What pressure gives ZrSi2GeO8 (P3) a density of 2.763 g/cm³, within 0.030 g/cm³? r2SCAN calculations in VASP provide the answer. The choice is limited to 0, 2, 4 and 8 GPa, since runs are possible only there.

The first run, at 0 GPa, gives 2.577 g/cm³. 2 GPa comes next and gives 2.755 g/cm³. It was chosen because the value so far is too low and pressure raises the density. This is within the tolerance, so the search ends after two runs.